Searching crystals that contain boron for a target band gap

The goal is a crystal with a band gap of 1.925 eV, within 0.080 eV. The candidates are 10 crystals that contain boron. We compute them one after another with PBE in VASP.

Previous calculations provide the mean nearest-neighbour distance for all candidates. The table below collects them.

```
candidate,mean nearest-neighbour distance (Å)
Ga2B3P2N3 (Cm),1.73
Al2In3BAs6 (Cm),2.40
AlGa3B2P6 (Cm),2.14
KBe2BCl2O3 (R32),1.79
KBS2 (R3m),2.13
VInB2O6 (R-3),1.53
Zr3VB4 (Pm),2.13
VWB2 (Pmm2),2.01
In4B3P7 (Cm),2.18
Y2GaBN4 (Pm),1.82
```

Among crystals that contain boron, those with a larger mean nearest-neighbour distance mostly have a smaller band gap, according to earlier results. The search uses this trend.

We start with Zr3VB4, which gives 0.000 eV. The result undershoots. A smaller mean nearest-neighbour distance should help, so we take Y2GaBN4 (1.82 Å). It returns 1.881 eV. With this result inside the tolerance, the search identifies this crystal and stops.